This search looks among 12 crystals that contain gallium for one whose volume per atom is 15.09 Å³ within 0.70 Å³, calculating candidates one by one with PBEsol in Quantum ESPRESSO.

The mean atomic mass is already known for every candidate and is listed in the table below.

```
candidate            mean atomic mass (u)
GaN (P4_2/mnm)                         42
Y2GaAsN4 (Pm)                          47
Ga3InN4 (Pm-3m)                        48
AlGa5N6 (P31m)                         38
GaPt3 (Cu3Au type)                    164
AlGa3Ir4 (Im-3m)                      126
Zn2Al2GaInO8 (C2/m)                    36
K2NaGaAs2 (Ibam)                       53
Al2GaSb2As (Cm)                        74
GaNi4CuSe8 (F-43m)                     71
AlGa2Sb3 (I-4m2)                       89
Ga4Pb (P4/nbm)                         97
```

Earlier results for crystals that contain gallium show that those with a higher mean atomic mass mostly have a larger volume per atom, and this guided the choice of candidates.

The search starts with AlGa3Ir4, for which the volume per atom is 13.64 Å³. The result is below the target, so GaPt3, with a higher mean atomic mass of 164 u, is calculated next and gives 14.67 Å³. The search thus ends with this crystal as the one that was sought.